For SrTe (rock salt), the pressure is varied until the minimum direct gap lies within 0.010 eV of 2.457 eV. The minimum direct gap at each setting is calculated with PBE+D3 in Quantum ESPRESSO. Runs are available only at 0, 1, 2 and 4 GPa.

Run 1 at 2 GPa: 2.353 eV. Since the result lies below the target and the direction of change is not yet known, a second run follows at 4 GPa: 2.252 eV.

A linear estimate from the last two runs puts the target near -0.1 GPa. The closest setting available is 0 GPa, and it yields 2.458 eV. The result matches the target of 2.457 eV within the tolerance, so the search stops after three runs.